Here is a search problem. Which of these 12 crystals of space group I-4m2 that contain arsenic has a maximum zone-centre phonon frequency without LO shift of 227.70 cm⁻¹ to within 10.00 cm⁻¹? We answer it with VASP 6.6.1 at the PBEsol level, one candidate after another.

From earlier calculations we already know the bulk modulus of every candidate:

```
candidate   bulk modulus (GPa)
Al2GaSb2As               58.44
AlB2As3                 108.88
Al2BAsP2                 97.44
Ga2InSb2As               52.15
Ga2BSbAs2                75.67
Al5Sb3As2                59.93
Al3As2N                  94.98
Al5As2P3                 80.90
AlGa4As4P                72.97
Ga4InAs5                 66.06
Al2BSb2As                71.64
Al2AgAsSe2               64.76
```

To choose the next candidate, we use a trend from earlier results for crystals of space group I-4m2 that contain arsenic: where the bulk modulus is higher, the maximum zone-centre phonon frequency without LO shift is mostly higher too. Starting with Al2AgAsSe2, we get 393.65 cm⁻¹. That's above the target. Next is Ga2InSb2As, whose bulk modulus is lower at 52.15 GPa, and it gives 228.63 cm⁻¹. So this crystal is the one we were looking for.